The share of P replaced by C that gives Al5GaAs2P4 (Cm) a chosen lattice parameter b

For Al5GaAs2P4 (Cm), the aim is to locate the share of P replaced by C at which the lattice parameter b equals 3.653 Å within 0.010 Å. The runs below were done with PBEsol in VASP 6.6.1. Calculations for this entry are available only at 0, 8.33, 12.5 and 25 %.

The search begins at 8.33 %, where the result is 3.853 Å. The value lies above the target. With only one point it is unclear in which direction to move, so the next run is at 12.5 %. It gives 3.805 Å. A linear estimate from the last two results puts the target near 25.7 %, so the next run is at 25 %, the closest setting available, and gives 3.651 Å. This meets the target of 3.653 Å within the tolerance, and the search is complete.